### Locating the biaxial strain in the (111) plane at which LiF (rock salt) reaches a set band gap

Question: at which biaxial strain in the (111) plane does the band gap of LiF (rock salt) reach 8.7 eV, within 0.1 eV? We answer it with calculations using PBEsol in VASP 6.6.1. The available settings are -2, -1, 0, +1 and +2 %. There are no runs at any other setting.

We start at 0 %. That gives 9.1 eV. +1 % next, since the result is too high and a single run shows no direction. It gives 8.9 eV. On a straight line through the last two results, the target sits at about +2.0 %. At +2 %, the nearest setting, we get 8.7 eV. That is close enough to 8.7 eV, within the tolerance, so the search ends after three runs.